In this part we want to find the pressure at which the density of Cu2ZnSnS4 (I-4) reaches 4.96 g/cm³, within 0.02 g/cm³. To answer this we ran calculations with LDA in the unnamed code. The calculations could be done at 0, 0.9, 2.1, 4.5, 9, 15, 22.5 and 30 GPa only.

The run at 0 GPa comes out at 4.85 g/cm³. Our current value is too low. From physics we expect that pressure raises the density. Following that, we chose 2.1 GPa, and it gave 4.96 g/cm³. This meets the target of 4.96 g/cm³ within the tolerance, which ends the search.